Here we look for a crystal among 11 crystals that contain aluminium with a density of 3.94 g/cm³, within 0.10 g/cm³, calculating the density with PBE in GPAW 26.7.0 candidate by candidate.

Below is the mean atomic mass of each candidate, known beforehand.

| candidate | structure | mean atomic mass (u) |
|---|---|---|
| AlCoRu | I4mm | 62.33 |
| Li3Sc2AlAs3I3 | P31m | 61.93 |
| Al3SbAsP | P3m1 | 51.43 |
| AlIn3Sb2As2 | Cmm2 | 95.60 |
| GaAlP2 | R3m | 39.66 |
| SrAlGeH | P3m1 | 47.06 |
| AlP | wurtzite | 28.98 |
| Al6Sb2As3P | Cm | 55.10 |
| Al2Co | P2/m | 37.63 |
| Al4AsP3 | P-4m2 | 34.47 |
| TiAl | P-3m1 | 37.42 |

For crystals that contain aluminium, earlier results point to a simple pattern: the mean atomic mass and the density tend to rise together. A higher mean atomic mass mostly means a higher density, and the choice follows from that.

A first calculation for GaAlP2 yields a density of 3.12 g/cm³.

That is below the target. Next comes SrAlGeH, with a higher mean atomic mass of 47.06 u, and it gives 3.95 g/cm³.

So this is the crystal in question, and the search stops after two runs.